This search looks for the biaxial strain in the (0001) plane that brings the strain normal to the plane of MgCO3 (R-3c) to 0.5 %. A deviation of up to 0.1 % is accepted. All runs use PET-OMat-S in UPET 0.3.1. The set of possible settings was limited to -1.5, -0.75, +0.75 and +1.5 %.

Run one is at −1.5 %, with a result of 1.1 %.
The result so far is too high. It is known that a crystal that is stretched in a plane usually gets thinner across it. The next run therefore uses +0.75 %. It gives −0.5 %.
Fitting a straight line to the last two runs points to about −0.66 %. We take −0.75 % as the nearest option. The result is 0.5 %.
The tolerance is met, and the search stops after three runs.